## Screening crystals that contain arsenic for a target density of states near the Fermi level

Using revTPSS in VASP, candidates from 14 crystals that contain arsenic are calculated one after another until one has a density of states near the Fermi level of 0.622 states/eV per atom, within 0.020 states/eV per atom.

For each candidate, the volume per atom from earlier calculations is as follows.

| candidate | structure | volume per atom (Å³) |
|---|---|---|
| InAs | rock salt | 22.70 |
| BePbAs2 | R3m | 23.52 |
| VAs2 | P6_222 | 15.04 |
| AlAs | rock salt | 18.09 |
| SnAs | rock salt | 23.46 |
| Ca2Ag2SbAs | Pmm2 | 24.19 |
| YAs | rock salt | 24.34 |
| AsTe | rock salt | 25.32 |
| SrPd2As2 | I4/mmm | 19.52 |
| BAs | NiAs type | 12.16 |
| WAs | I4_1md | 16.04 |
| Ta3As5 | Pmmm | 16.66 |
| In5Sb4As | R3m | 33.79 |
| TaWMoAs3 | P3m1 | 16.24 |

Guide for crystals that contain arsenic, from earlier results: a larger volume per atom mostly comes with a lower density of states near the Fermi level.

BePbAs2 is run first and yields 0.117 states/eV per atom. Below the target. A smaller volume per atom is tried with VAs2 (15.04 Å³), which gives 0.714 states/eV per atom. On a straight line through the last two points, the target lies near a volume per atom of 16.35 Å³. TaWMoAs3 (16.24 Å³) is nearest and yields 0.496 states/eV per atom. The result falls short, so the search moves to a smaller volume per atom: WAs (16.04 Å³) yields 0.614 states/eV per atom. This crystal is the one looked for, found after four runs.